### Memo: which of the crystals that contain aluminium meets the wanted volume per atom

Out of 14 crystals that contain aluminium, I want one whose volume per atom comes to 13.5 Å³ within 0.8 Å³. The calculations use PET-OMat-S in UPET, and I do them for one candidate at a time. I start from the mean atomic mass, which is available for all candidates:

| candidate | mean atomic mass (u) |
|---|---|
| AlCu7Ag8 (P3m1) | 83.42 |
| Al3Mo5 (I4/mcm) | 70.09 |
| AlIn2Sb2P (I-4m2) | 88.52 |
| Na3AlGeSe (Ima2) | 41.26 |
| AlB2PN2 (Cm) | 17.93 |
| AlGa4InN6 (P3m1) | 42.06 |
| Al2AsP (Cm) | 39.96 |
| AlGa3SbAs3 (Pmm2) | 72.83 |
| Ta3AlCo8 (R3m) | 86.77 |
| Al3In2Bi5 (R3m) | 135.55 |
| AlGa5N6 (R3) | 38.30 |
| Al4NiCuRhRu (Pmm2) | 54.27 |
| Al2CoNi (I4/mmm) | 42.90 |
| AlIn7As8 (P-42m) | 89.38 |

I picked the candidate using earlier results for crystals that contain aluminium, where the volume per atom is mostly larger when the mean atomic mass is higher.

Starting with Al2CoNi, I obtain a volume per atom of 11.9 Å³. The value lies below the target, which points to a higher mean atomic mass. The next candidate is Al4NiCuRhRu, with 54.27 u, and it yields 13.1 Å³. This crystal meets the criterion, so I stopped after two runs.